**Finding the strain along [010] under uniaxial stress that gives Cd5PbSe4S2 (Cm) a chosen uniaxial stress**

Calculations with r2SCAN in VASP locate the strain along [010] under uniaxial stress at which the uniaxial stress of Cd5PbSe4S2 (Cm) comes to 0.3 GPa, accepting a deviation of 0.1 GPa. We compute this quantity only at -1.5, -0.75, +0.75 and +1.5 %.

The search begins at -1.5 %, which yields -0.6 GPa. With the current value too low, we turn to +0.75 %, because more stretching needs more tensile stress. This run yields 0.3 GPa. With this value inside the tolerance around the target of 0.3 GPa, the search concludes.